# On the thickness of a film with (11-20) faces at which ZnSiO3 (R3m) attains a set mean nearest-neighbour distance

At which thickness of a film with (11-20) faces does the mean nearest-neighbour distance of ZnSiO3 (R3m) come to 1.7517 Å, within 0.0005 Å? Calculations with PBEsol, run in GPAW, are used to answer this. No settings other than 6.3, 7.8, 9.4 and 11 Å are available for runs.

The search begins at 6.3 Å, which gives 1.7418 Å. The result from the first run, made at one end of the settings, is too low. The search is thus confined to one side, and 7.8 Å follows. The value obtained is 1.7518 Å. This is within the tolerance of the target, and the search ends.